The question is this. At which pressure does the minimum direct gap of AlH3 (R-3c) reach 2.690 eV, within 0.020 eV? We answer it with calculations using LDA in VASP 6.6.1. The choice is restricted. Runs are possible at 0, 1.5, 3, 4.5 and 6 GPa, and not at values in between.

The first run, at 6 GPa, gives 3.014 eV.

The first setting tried was the outermost one available. The value it produced was too high. Only one direction is left open. The next run uses 4.5 GPa and returns 2.928 eV.

Drawing a straight line through the last two results, we expect the target near 0.3 GPa. We run at 0 GPa, the closest setting available, and obtain 2.516 eV.

A straight line through the last two runs reaches the target at about 1.9 GPa. The nearest available setting is 1.5 GPa, which gives 2.687 eV.

The result lies within the tolerance, so no further runs are needed.